Among 10 crystals of space group R-3m, the search looks for a maximum zone-centre phonon frequency without LO shift of 1611.6 cm⁻¹, within 30.0 cm⁻¹. Each candidate is calculated in turn with LDA in Quantum ESPRESSO.

The table gives the known mean atomic mass for every candidate.

```
candidate  mean atomic mass (u)
Sr3P2O8                    34.8
AgBiF4                     65.5
LiICl2                     51.2
Li2ICl                     44.1
Al2AsP                     40.0
Ba2PCl                     85.3
Al2PN                      24.7
KLaO2                      52.5
C                          12.0
ZrVN2                      42.5
```

Guide for crystals of space group R-3m, from earlier results: a higher mean atomic mass mostly comes with a lower maximum zone-centre phonon frequency without LO shift.

First: Al2AsP, with a maximum zone-centre phonon frequency without LO shift of 327.3 cm⁻¹. To bring the value up, C follows, whose mean atomic mass of 12.0 u is lower. Result: 1605.8 cm⁻¹. That matches the target of 1611.6 cm⁻¹, so this is the crystal sought. The search ends after two runs.